Matching a target density within crystals of space group Pna2_1

Goal: one of 9 crystals of space group Pna2_1 with a density of 3.12 g/cm³, within 0.10 g/cm³. Candidates are calculated singly with SevenNet-0 in SevenNet 0.13.0.

For every candidate, the mean atomic mass is known in advance and given below.

\begin{tabular}{lr}
\hline
candidate & mean atomic mass (u) \\
\hline
SiO2 & 20.03 \\
LiGaO2 & 27.17 \\
ZnSiN2 & 30.37 \\
LiGaS2 & 35.20 \\
GeO2 & 34.88 \\
NbPO4 & 31.31 \\
RbAlO2 & 36.11 \\
CdSiN2 & 42.13 \\
ZnGeN2 & 41.51 \\
\hline
\end{tabular}

Among crystals of space group Pna2_1, a higher mean atomic mass has mostly gone with a higher density in earlier results, and this guides my choice. The first candidate is ZnGeN2, with a density of 5.87 g/cm³. That is too high, so I take a crystal with a lower mean atomic mass next: SiO2, whose mean atomic mass is 20.03 u. It gives 2.13 g/cm³. Linear estimate from the last two runs: a mean atomic mass of about 25.72 u. Of those left, LiGaO2 (27.17 u) is nearest and gives 4.02 g/cm³. After three runs, I stopped the search at this point. The results so far and the rule guiding the search place the wanted crystal at a mean atomic mass between 20.03 u and 27.17 u, yet none of the candidates I have not tried falls in that interval. The closest result was that of LiGaO2, at 4.02 g/cm³.